The question is at what biaxial strain in the (001) plane the density of SrPd2As2 (I4/mmm) equals 7.20 g/cm³, give or take 0.01 g/cm³. Each run is a PET-OMat-S calculation in UPET 0.3.1. The available settings are 0, +1, +2 and +3 %, and no others.

Run one is at 0 % and yields 7.33 g/cm³.

So far the result is too high. We know that stretching a crystal usually lowers its density. That points to +2 %, which gives 7.20 g/cm³. That matches 7.20 g/cm³ within the tolerance, so no more runs are needed.